Finding the pressure that gives TiSnS4 (P-3m1) a chosen volume per atom

At which pressure does the volume per atom of TiSnS4 (P-3m1) reach 19.81 Å³, within 0.07 Å³? Calculations with PBE+D3(BJ) in GPAW 26.7.0 answer this. Calculations are available only at 0, 1, 2 and 3 GPa.

At 0 GPa, the first result is 20.37 Å³. The last result was too high. In general, pressure lowers the volume per atom. This led to 1 GPa as the next setting, with a result of 19.85 Å³. The result lies within the tolerance. No further runs were needed.